# Tuning the biaxial strain in the (001) plane to reach a chosen band gap in W2Mo2TeSe7 (Pm)

Take W2Mo2TeSe7 (Pm). We change its biaxial strain in the (001) plane until the band gap is 1.76 eV, within 0.01 eV. The calculations are PBE0@PBE, done in GPAW 26.7.0. The structures were relaxed beforehand. That was done with PBE+D3(BJ). Nothing between the listed points is computed. The available settings are -2, -1, 0, +1 and +2 %.

The first run is at 0 %. It gives 1.81 eV. Too high. With only one point, the direction is unclear. A second run at −1 % gives 1.84 eV.

Draw a straight line through the last two runs. It hits the target at about +1.7 %. The nearest setting we can use is +2 %, and it gives 1.76 eV. This meets the target 1.76 eV within the tolerance. No more runs are needed.